## Selection from crystals of three elements by band gap

It was to be found which of 9 crystals of three elements reaches a band gap of 2.90 eV, within 0.10 eV. For this, the candidates were calculated one at a time with rMGGAC, using VASP 6.6.1. The calculations were done on structures that had previously been relaxed with HSE06. The mean atomic mass is already known for every candidate and is listed below:

| candidate | structure | mean atomic mass (u) |
|---|---|---|
| Mg5TeS4 | I4/m | 37.7 |
| MgCdSe2 | P-4m2 | 73.7 |
| AlBiO3 | R-3c | 56.8 |
| AlGa2N3 | P3m1 | 34.7 |
| CaSiO3 | cubic perovskite | 23.2 |
| GeSn4Te5 | I4 | 118.5 |
| MgSiP2 | I-42d | 28.6 |
| LaAlO3 | R-3c | 42.8 |
| MgCdTe2 | P-4m2 | 98.0 |

Earlier results for crystals of three elements show that those with a higher mean atomic mass mostly have a smaller band gap, and this was used to guide the choice of candidates.

First, GeSn4Te5 was calculated, with a result of 0.64 eV. Too low, so the search moved to a lower mean atomic mass, choosing AlBiO3 at 56.8 u. It gave 3.06 eV. To bring the result down, MgCdSe2 was taken next, as its mean atomic mass of 73.7 u is higher. It gave 2.81 eV. With this value the target of 2.90 eV is reached within the tolerance, and this crystal was taken as the answer after three runs.